Which of 12 crystals that contain palladium has an elastic constant C11 of 140 GPa, within 5 GPa? We calculated the elastic constant C11 for one candidate at a time with CHGNet 0.3.0 in the chgnet package.

The mean nearest-neighbour distance of each candidate is already known from earlier calculations:

```
candidate,structure,mean nearest-neighbour distance (Å)
LiGa2Pd,Heusler,2.687
CdPd,WC type,2.830
Cu3Pd,Cu3Au type,2.625
Be5Pd,F-43m,2.244
CaPd5,P6/mmm,2.767
Au3Pd,P-6m2,2.857
LaPd3,Cu3Au type,2.992
Mg2Pd,antifluorite,2.748
Cd3Pd,Cu3Au type,3.010
CoCu3Pd4O8,R-3m,1.954
Co3CuPd4O8,R-3m,1.947
MgPd3,Cu3Au type,2.810
```

Going by earlier results for crystals that contain palladium, candidates with a larger mean nearest-neighbour distance should mostly have a lower elastic constant C11, so the choice is made on that basis.

1. For CoCu3Pd4O8, the first candidate, the elastic constant C11 is 153 GPa.
2. That is too high, so next is a crystal with a larger mean nearest-neighbour distance: Be5Pd, at 2.244 Å. It gives 177 GPa.
3. For Be5Pd the value went the wrong way despite the rule of thumb, which shows that the mean nearest-neighbour distance does not decide everything. We carried on. As the result is too high, a candidate with a larger mean nearest-neighbour distance is taken next. For Cu3Pd (2.625 Å), the calculation gives 161 GPa.
4. Above the target, hence a larger mean nearest-neighbour distance: MgPd3, with 2.810 Å, gives 139 GPa.

That identifies the crystal sought, and no further candidates are needed.